At what pressure does CaMgAsBr (Pmm2) have a density of 3.32 g/cm³, within 0.20 g/cm³? Calculations with PBE in VASP 6.6.1 answer this. Calculations are available only at the following settings: 0, 1, 2 and 3 GPa.

A first calculation at 0 GPa returns 2.72 g/cm³. The value so far is too low. Since pressure raises the density, the next setting is 2 GPa, on the side this points to. It gives 3.72 g/cm³. A straight line through the last two runs reaches the target at about 1.2 GPa. The nearest available setting is 1 GPa, which gives 2.85 g/cm³. Settings 1 GPa and 2 GPa sit next to each other, and their results enclose 3.32 g/cm³ without either falling within the tolerance. Closest is 2 GPa, giving 3.72 g/cm³. A linear estimate puts the target at about 1.5 GPa.